Calculations with PBEsol in VASP, one candidate at a time, are used to find which of 12 crystals that contain calcium has a formation energy of -2.449 eV/atom, allowing 0.090 eV/atom.

Earlier calculations already provide the volume per atom of each candidate, listed in the table below.

```
candidate   structure  volume per atom (Å³)
Ca2NbO4        I4/mmm                 13.31
Ca3SeC          Pm-3m                 23.40
SrCa2P2         P-3m1                 27.77
CaAlSiH          P3m1                 16.78
Ca2TiNiO6      P4/mmm                 10.62
CaMn2Te3        P-3m1                 25.58
CaTa2SnO7        Imma                 13.21
CaTaNO2        P4/mmm                 12.73
SrCaPCl        P4/mmm                 26.17
CaSn2Pb        P4/mmm                 26.83
CaY2Se4        spinel                 29.85
Ba3CaRu2O9      P-3m1                 13.49
```

The choice is guided by a trend seen in earlier results for crystals that contain calcium: those with a larger volume per atom mostly have a higher formation energy as well. To start with, CaSn2Pb is calculated and gives -0.426 eV/atom. That is too high, so the next candidate should have a smaller volume per atom: Ca2TiNiO6, with 10.62 Å³. It gives -2.432 eV/atom. That falls inside the tolerance, so this is the crystal the search set out to find.